Screening crystals of space group Amm2 for a target band gap

To find a crystal among 11 crystals of space group Amm2 with a band gap of 2.4 eV (within 0.1 eV), candidates were calculated one after another at the MS2 level using GPAW 26.7.0. The crystal structures used in these calculations had previously been relaxed at the PBE level.

The previously known mean atomic masses of the candidates are collected in the following table.

```
candidate    mean atomic mass (u)
PbTiO3                       60.6
CsPbBr3                     116.0
ZrTiGe2                      71.1
Ba2TiPbO6                    62.6
Ta2Co3Mo3                   103.3
KMg2Zn2AsO3                  37.9
Ga4AsP3                      55.8
Ga4BiP3                      72.6
HfTiGe2                      92.9
TiGeO3                       33.7
Ga4SbP3                      61.7
```

In earlier results for crystals of space group Amm2, crystals with a higher mean atomic mass mostly had a smaller band gap, which guides the selection here. Calculated first, Ta2Co3Mo3 has a band gap of 0.0 eV. The value lies below the target, and the next candidate, KMg2Zn2AsO3, has a lower mean atomic mass of 37.9 u. It yields 0.6 eV. Since the result falls short of the target, we moved to a lower mean atomic mass and calculated TiGeO3 (33.7 u), obtaining 2.3 eV. The search therefore ends with this crystal, which is the one that was sought.